Finding the pressure that gives NaYAsBr (R3m) a chosen lattice parameter a

This section looks for the pressure at which the lattice parameter a of NaYAsBr (R3m) comes to 4.12 Å (to within 0.01 Å). The calculations use PET-OMAD-S in UPET. Runs are possible at 0, 2, 4, 6 and 8 GPa and at no other settings.

Starting at 0 GPa, we obtain 4.18 Å.

The current value is too high. It is known that pressure usually shortens the lattice parameters, so the appropriate next step is 2 GPa, for which the value is 4.11 Å. The result falls within the tolerance, so no further runs are needed. In all, two runs were made.